# Screening crystals of three elements for a target band gap

This search covers 13 crystals of three elements. The target band gap is 1.525 eV, within 0.070 eV. Candidates are calculated one after the other with HSE06@PBE in GPAW 26.7.0. The crystal structures were relaxed beforehand with rev-vdW-DF2, a different method.

The table gives the known mean atomic mass of each candidate.

| candidate | structure | mean atomic mass (u) |
|---|---|---|
| Bi2SO2 | R3m | 96.40 |
| WMoSe4 | P-3m1 | 99.28 |
| GaAlN2 | Pmma | 31.18 |
| SrSn3O4 | Cm | 63.47 |
| ZrSO | P3m1 | 46.43 |
| Al2BN3 | Amm2 | 17.80 |
| GaBS2 | P-6m2 | 36.16 |
| Sb4Te5Se | C2/m | 120.40 |
| MgSn3O4 | Amm2 | 55.55 |
| MgPbI4 | R-3m | 123.18 |
| WMoO4 | P-3m1 | 57.30 |
| CdSnO2 | Aem2 | 65.78 |
| MoTeSe | C2/m | 100.84 |

The choice uses a trend seen before in crystals of three elements. Crystals of this kind with a higher mean atomic mass mostly have a smaller band gap. Start with WMoSe4. The run gives 1.307 eV. Too low. So the next candidate has a lower mean atomic mass. This is CdSnO2, at 65.78 u. Result: 1.494 eV. The result is within the tolerance. This crystal is the answer. The search took two runs.